CaZn10Cd (P6/mmm): setting the mean nearest-neighbour distance by means of strain along [11-20] under uniaxial stress

The aim is to find the strain along [11-20] under uniaxial stress at which the mean nearest-neighbour distance of CaZn10Cd (P6/mmm) reaches 2.646 Å, within 0.001 Å. This is determined by calculations with r2SCAN in VASP 6.6.1. The set of admissible settings is restricted to 0, +1.2, +2.4 and +3.6 %.

Starting at 0 %, the value obtained is 2.663 Å. With the first run placed at the limit of the range and its value above the target, the choice of direction is fixed. The workflow proceeds to +1.2 %, for which the result is 2.653 Å. A straight line through the last two runs reaches the target at about +2.0 %. The nearest available setting is +2.4 %, which gives 2.646 Å. The deviation from 2.646 Å is within the tolerance. The search is therefore complete after three runs.

The runs described above are listed below in the order in which they were performed.

```
strain (%)  mean nearest-neighbour distance (Å)
0                                         2.663
1.2                                       2.653
2.4                                       2.646
```